Selecting one of the crystals of space group P-4m2 by its band gap

Which of 12 crystals of space group P-4m2 has a band gap of 1.45 eV, within 0.10 eV? The band gap is calculated for one candidate at a time, with PBEsol0 in VASP 6.6.1. The geometries come from an earlier relaxation with PBEsol. The mean atomic mass of each candidate is already known. It is listed below.

| candidate | mean atomic mass (u) |
|---|---|
| YScPt2Sb2 | 127.92 |
| Zn2SeS | 60.45 |
| GeSiC2 | 31.18 |
| AlBN2 | 16.45 |
| Ga2SbP | 73.05 |
| Al2SbP | 51.67 |
| ZnCdSe2 | 83.93 |
| GaInSb2 | 107.02 |
| ZnCdTe2 | 108.25 |
| Hg2SeS | 128.05 |
| Hg2TeS | 140.21 |
| Mg2SeS | 39.91 |

Among crystals of space group P-4m2, a higher mean atomic mass mostly goes with a smaller band gap, according to earlier results. The search made use of this.

The first calculation, for GeSiC2, gives 2.96 eV. This is too high. A crystal with a higher mean atomic mass is next. This is Ga2SbP, with a mean atomic mass of 73.05 u. It gives 1.47 eV. This is the crystal that was looked for. No further crystals were checked.